# Volume per atom of TiTaN2 (P3m1) as a function of biaxial strain in the (0001) plane

The task for TiTaN2 (P3m1) is to find the biaxial strain in the (0001) plane that brings its volume per atom to 12.594 Å³, within 0.010 Å³, using PBEsol calculations in Quantum ESPRESSO 7.5. Only 0, +0.8, +1.6 and +2.4 % are available as settings for the runs.

The search starts at 0 %, which gives 12.303 Å³. Current result is too low, and stretching a crystal usually gives it more volume. That points to +1.6 %, which comes out at 12.500 Å³. Drawing a straight line through the two latest results puts the target at about +2.36 %, so +2.4 % is used as the nearest available setting. Result: 12.595 Å³. This meets the tolerance. Search finished.